# Which biaxial strain in the (0001) plane gives RuBiO3 (R3c) the wanted strain normal to the plane

We look for the biaxial strain in the (0001) plane that brings the strain normal to the plane of RuBiO3 (R3c) to -2.765 % (tolerance 0.400 %), calculating with PBEsol in VASP. Runs are only possible at the settings -3, -1.5, +1.5 and +3 %.

The search begins at +1.5 %, with a result of -1.563 %. A crystal that is stretched in a plane usually gets thinner across it. With the value so far too high, the search continues at +3 %, which yields -2.931 %. This is within the tolerance, so the search ends. Between the runs, exactly -2.765 % corresponds to about +2.82 %.